## Which pressure gives Lu (hcp) the wanted mean nearest-neighbour distance

The question for Lu (hcp) is which pressure gives a mean nearest-neighbour distance of 3.2945 Å within 0.0070 Å. Runs with PBEsol in the unnamed plane-wave code settle it. The setting can take the values 0, 2, 4 and 8 GPa, and runs at intermediate settings are not possible.

The search begins at 8 GPa, which gives 3.1976 Å. So far the result is too low. It is known that pressure usually brings the atoms closer together. This points to 2 GPa as the next setting, which yields 3.2918 Å. With this, the target is met and the search is complete.